The target is an electron affinity of 3.03 eV, within 0.05 eV. There are 12 films that contain tellurium to choose from. Candidates are calculated one by one, using PBE in SIESTA. The geometries were not relaxed in this step. They had been relaxed with PBEsol before.

The band gap of every candidate is known from earlier calculations. Here they are.

\begin{tabular}{lrrr}
\hline
candidate & crystal structure & film & band gap (eV) \\
\hline
Na2Li2TeSe(11-20) & R3m & 11.8 Å & 2.40 \\
Cd5TeSeS3(11-20) & R3m & 6.4 Å & 1.83 \\
Zn5TeSe2S2(11-20) & R3m & 7.9 Å & 2.35 \\
AlCuTe2(11-20) & P3m1 & 6.4 Å & 0.23 \\
MgHg4Te5(100) & I-4m2 & 6.9 Å & 1.15 \\
HfGeTe4(110) & Cmc2\_1 & 7.7 Å & 0.62 \\
CdHg2Te3(11-20) & P3m1 & 9.2 Å & 1.14 \\
Lu2Tl5Bi3Te10(11-20) & – & 11 Å, Lu at the surface & 0.43 \\
Pb3TeSe2(010) & P2\_1/m & 6.6 Å & 0.54 \\
PdTeSe(11-20) & P3m1 & 3.9 Å & 0.19 \\
MgZnHgTe3(100) & Imm2 & 4.5 Å & 2.20 \\
Zn5TeSe3S(010) & Imm2 & 4.0 Å & 2.44 \\
\hline
\end{tabular}

Among films that contain tellurium, a larger band gap mostly goes with a smaller electron affinity. Earlier results show this. We use it to pick the next candidate. First comes AlCuTe2(11-20). Its result is 4.81 eV. The value is too high. The next crystal, Na2Li2TeSe(11-20), has a larger band gap: 2.40 eV. It gives 2.00 eV. A straight line through the last two results puts the target at a band gap of about 1.60 eV. Among the crystals left, Cd5TeSeS3(11-20) comes nearest, at 1.83 eV. It gives 3.66 eV. Draw a straight line through the last two results. It reaches the target near a band gap of 2.05 eV. The closest remaining candidate is MgZnHgTe3(100), with 2.20 eV. Its result is 3.00 eV. The search ends here. This crystal is the one sought.